The runs below seek the pressure at which KLaHfTiO6 (F-43m) has a minimum direct gap of 2.53 eV, within 0.01 eV. All of them were carried out with revPBE in GPAW 26.7.0. The crystal structures used here had already been relaxed with r2SCAN before these calculations were run. Runs can be carried out at 0, 2, 4, 6 and 8 GPa and at no other settings.

The search begins at 8 GPa, where the result is 2.55 eV. The search began at one end of the settings, where the result turned out too high. Only one direction was left open after that, and the following run, at 4 GPa, gave 2.51 eV. Drawing a straight line through the two most recent results puts the target at about 6.0 GPa. The closest setting that can be used is 6 GPa, which gives 2.53 eV. With this the search was complete, since the result is within the tolerance.